**Setting the volume per atom of SrTiO3 (I4/mcm) by strain along [001] under uniaxial stress**

Target: a volume per atom of 12.23 Å³ for SrTiO3 (I4/mcm), within 0.01 Å³. Setting: strain along [001] under uniaxial stress. Method: PET-OMat-S in UPET. Runs can be done only at -1.5, 0, +1.5 and +3 %, and at no other settings.

First up is +1.5 %, giving 12.31 Å³.

The value so far is too high. Since stretching a crystal usually gives it more volume, the next run uses 0 %, which gives 12.23 Å³. That falls within tolerance, which finishes the search in two runs.